## BaO (rock salt): adjusting the pressure to reach a set mean nearest-neighbour distance

Problem: at which pressure does the mean nearest-neighbour distance of BaO (rock salt) reach 2.7080 Å, within 0.0040 Å? We answer this with PET-OMAD-S+D3(BJ) calculations in UPET. Calculations are available only at the following settings: 0, 2, 4 and 8 GPa.

Starting at 0 GPa, the calculation yields 2.7292 Å.

The value so far is too high. Because pressure usually brings the atoms closer together, the next setting should lie on the side this indicates, so we try 2 GPa. It gives 2.7064 Å. That value lies close enough to the target of 2.7080 Å, and the search stops after two runs.